# Which of the crystals that contain selenium has the wanted density

Which of 10 crystals that contain selenium reaches a density of 7.04 g/cm³, within 0.10 g/cm³? r2SCAN calculations in GPAW test one candidate at a time. Already known for all candidates is the mean atomic mass:

| candidate | mean atomic mass (u) |
|---|---|
| CaCo2Se4 (spinel) | 67.69 |
| HgPbSeS (P3m1) | 129.71 |
| IrSe2 (rutile) | 116.72 |
| Sn4Se3S (P4/mmm) | 92.98 |
| HfTiSe4 (P2_1/m) | 90.37 |
| ZnHg3Se2S2 (Cm) | 111.15 |
| Pb4Te3Se (Pm-3m) | 161.32 |
| Hg4TeSeS2 (P3m1) | 134.13 |
| Cd3Te2Se (P-3m1) | 111.90 |
| NaAgSe (P4/nmm) | 69.94 |

Since a higher mean atomic mass has mostly meant a higher density for crystals that contain selenium in earlier results, the next candidate is picked by its mean atomic mass.

1. First candidate: HfTiSe4, with a density of 6.81 g/cm³.
2. The result is too low. Next comes Sn4Se3S, whose mean atomic mass is higher (92.98 u). It gives 5.85 g/cm³.
3. The result for Sn4Se3S moved away from the target, against the rule of thumb, so mean atomic mass is not all that counts. The search goes on. Since the result falls short of the target, the next candidate is chosen with a higher mean atomic mass. This is IrSe2, with a mean atomic mass of 116.72 u, and its calculation yields 9.37 g/cm³.
4. The linear estimate from the last two results is a mean atomic mass of about 101.01 u. The closest remaining candidate is ZnHg3Se2S2, at 111.15 u: 7.06 g/cm³.

This crystal fits the target, so the search stops here.